We seek the biaxial strain in the (001) plane for which the calculated volume per atom of La2TiO5 (Pnma) equals 15.595 Å³ within 0.020 Å³. All runs use PET-MAD-S 1.6 in UPET. Only the settings -2, -1, 0, +1 and +2 % can be computed.

The first run, at 0 %, gives 15.474 Å³. The current value is too low, and stretching a crystal usually gives it more volume. Accordingly, +2 % is chosen next. It gives 15.733 Å³. A straight line through the last two runs reaches the target at about +0.9 %. The nearest available setting is +1 %, which gives 15.603 Å³. The target is reached within the tolerance after three runs, and the search ends here.